Calculations with GPAW 26.7.0 at the PBEsol level were carried out candidate by candidate to find which of 8 crystals of space group I-4m2 has a minimum direct gap of 3.977 eV within 0.100 eV. For each candidate, the table below gives the mean nearest-neighbour distance obtained in earlier calculations.

| candidate | mean nearest-neighbour distance (Å) |
|---|---|
| RbAlH4 | 1.84 |
| MgCd2Se3 | 2.60 |
| RbGaH4 | 1.83 |
| MgCd2S3 | 2.48 |
| Sc2GeS4 | 2.54 |
| Si4PbC5 | 1.94 |
| RbInH4 | 1.96 |
| ScTaSi2O8 | 1.71 |

Among crystals of space group I-4m2, a larger mean nearest-neighbour distance has mostly gone with a smaller minimum direct gap in earlier results, and the choice of candidates is guided by this. We began with Sc2GeS4, whose minimum direct gap comes out as 0.881 eV. With the result below the target, we turned to ScTaSi2O8, whose mean nearest-neighbour distance of 1.71 Å is smaller, and found 3.926 eV. The search therefore ends with this crystal, which is the one that was sought.